At what strain along [001] under uniaxial stress does the mean nearest-neighbour distance of Si8GeSn3 (Cm) reach 2.438 Å, within 0.001 Å? We answer this with PET-OMat-S calculations in UPET. Only -2.25, -1.5, -0.75 and 0 % can be used as settings for the runs.

We started at -2.25 %, which gives 2.432 Å.
At this stage the value is too low. Given that stretching a crystal usually moves its atoms apart, the next setting is -1.5 %, at 2.435 Å.
A straight line through the last two runs reaches the target at about -0.75 %. The nearest available setting is -0.75 %, which gives 2.438 Å.
That meets the tolerance, and the search finishes after three runs.